How the pressure can be chosen to give ScCl3 (R-3) a set band gap

The question for ScCl3 (R-3) is this: at which pressure does its band gap come to 1.84 eV, within 0.10 eV? Calculations with PBE+D3(BJ) in the unnamed code will tell us. The calculations, however, can be carried out only at 0, 1.8, 4.2, 9, 18, 30, 45 and 60 GPa, so any answer has to come from among these settings.

The search opens with a run at 0 GPa, which gives 3.67 eV. A value that is too high at an end of the range tells us which way to go, since settings exist on one side only. The next step is 18 GPa, and this run gives 2.55 eV. By a linear estimate from the last two runs, the target should lie at about 29.4 GPa. The run at 30 GPa, the nearest setting available, gives 2.20 eV. A linear estimate from the last two runs places the target near 42.3 GPa. The nearest setting we can use is 45 GPa, and there the calculation gives 1.87 eV. At 45 GPa we have 1.87 eV, close enough to 1.84 eV, and the search is complete after four runs.

To summarise the procedure, the table lists every run described so far, in the sequence in which it was performed.

| pressure (GPa) | band gap (eV) |
|---|---|
| 0 | 3.67 |
| 18 | 2.55 |
| 30 | 2.20 |
| 45 | 1.87 |